## Selecting among crystals that contain magnesium by effective electron mass

This section identifies which of 12 crystals that contain magnesium reaches an effective electron mass of 0.113 mₑ to within 0.020 mₑ. Each candidate is calculated in turn with PBE in GPAW with local orbitals. Values of minimum direct gap for all candidates, known from earlier calculations, are collected in the table below.

| candidate | structure | minimum direct gap (eV) |
|---|---|---|
| MgZnF4 | Cmmm | 4.78 |
| MgZnCdS3 | P3m1 | 1.59 |
| Ca2Mg4Bi3As | Cm | 0.39 |
| Mg2TeS | P-4m2 | 1.74 |
| Mg5Te3Se2 | Cm | 1.94 |
| Mg2Cd2Te3Se | Amm2 | 1.09 |
| MgSiO3 | C2/m | 4.24 |
| MgHg3Sn2Se8 | C2 | 0.43 |
| Mg4NbAlO8 | I-4 | 3.46 |
| Mg2Cd2P2BrCl | C2 | 1.98 |
| MgCdSeS | Cm | 1.62 |
| Mg2Cd3TeSe4 | Cm | 1.03 |

Earlier results for crystals that contain magnesium link a larger minimum direct gap to a larger effective electron mass in most cases, and the candidates are chosen accordingly.

The first candidate is MgZnCdS3, with a calculated effective electron mass of 0.179 mₑ.

To lower the result, we select Mg2Cd2Te3Se, with a smaller minimum direct gap of 1.09 eV. Its value is 0.121 mₑ.

With a result matching 0.113 mₑ, this crystal is the one sought, identified after two runs.